# Searching crystals of space group P-43m for a chosen volume per atom

The target is a volume per atom of 10.5 Å³, with a tolerance of 0.9 Å³. There are 12 crystals of space group P-43m to choose from. We calculate them one at a time, with LDA in CP2K. We already know the mean atomic mass of each candidate. They are shown in the table below.

```
candidate  mean atomic mass (u)
In4Sb3P                     107
Rb4TiSe4                     78
In4BiSb3                    129
B4As3N                       35
Ga4Sb3P                      84
Ga4PN3                       44
AlB3N4                       14
CdHg3Te4                    153
B4Sb3P                       55
Hg3PbTe4                    165
Al4Sb3P                      63
Al4P3N                       27
```

Earlier results for crystals of space group P-43m show a trend. Those with a higher mean atomic mass mostly have a larger volume per atom. We use this to guide our choice. Let us begin with AlB3N4. Its volume per atom is 6.8 Å³. The target is higher than this. We move to a crystal with a higher mean atomic mass. That is B4As3N, at 35 u. The result is 11.1 Å³. So this crystal matches the target of 10.5 Å³. We can stop the search now.